Which of 9 crystals that contain tantalum has a Debye temperature of 273 K, within 7 K, was determined by calculating the Debye temperature of the candidates one by one with PET-OMat-S in UPET.

For each candidate, the mean atomic mass is already known and is given in the table below.

| candidate | mean atomic mass (u) |
|---|---|
| ZrTa4N5 (P-6m2) | 88.5 |
| Hf2TaC3 (P-3m1) | 95.7 |
| TaWSi2Ge2 (C2) | 94.4 |
| HfTaSi2 (R-3m) | 103.9 |
| TaSi2 (Fddd) | 79.0 |
| HfTaNb2N4 (C2/m) | 75.2 |
| Zr2TaNbC2N2 (Pc) | 63.5 |
| Zr2TaSiC2 (P3m1) | 69.3 |
| TaNb5As6 (Amm2) | 91.3 |

Among crystals that contain tantalum, a higher mean atomic mass has been found in earlier results to go mostly with a lower Debye temperature, and the selection was guided accordingly. For Zr2TaNbC2N2, the first candidate, the Debye temperature was calculated as 590 K. The result lay above the target. Accordingly, a candidate with a higher mean atomic mass was selected, namely HfTaSi2 (103.9 u), which gave 272 K. This crystal matches the target of 273 K within the tolerance and was accordingly taken as the result of the search.